# Which of the gallium-doped crystals has the substitution energy we want

We're looking among 9 gallium-doped crystals for one with a substitution energy of 0.94 eV, to within 0.04 eV. We work through them one by one, using PET-OMat-S in UPET.

The table below collects the change in volume per atom of the candidates, as found in earlier calculations.

| candidate | crystal structure | defect | change in volume (%) |
|---|---|---|---|
| Al4As3P | R3m | Ga-doped, +3% biaxial strain in the (0001) plane, cell of 32 atoms | 0.03 |
| TiAlCu2 | Heusler | Ga-doped, cell of 32 atoms | 0.00 |
| Zn5SeS4 | I-4 | Ga-doped, cell of 30 atoms | 0.29 |
| Zn7TeSe2S4 | R3m | Ga-doped, cell of 42 atoms | 0.69 |
| ZrHfTi2Si4 | P-1 | Ga-doped, cell of 32 atoms | 0.61 |
| Al6InSb7 | R3m | Ga-doped, cell of 56 atoms | -0.74 |
| Zn6TeS5 | Cm | Ga-doped, cell of 24 atoms | 1.54 |
| MnB2 | P6/mmm | Ga-doped, cell of 24 atoms | 6.77 |
| ZnS | P6_3mc | Ga-doped, cell of 32 atoms | 0.15 |

Looking at earlier results for gallium-doped crystals, we see that a larger change in volume per atom usually comes with a higher substitution energy. That tells us where to look. First up is Ga-doped Zn6TeS5: 1.21 eV. The value being too high, the search turns to Ga-doped Zn7TeSe2S4, which has a smaller change in volume per atom (0.69 %). Its calculated value is 0.92 eV. So this is the crystal we were looking for.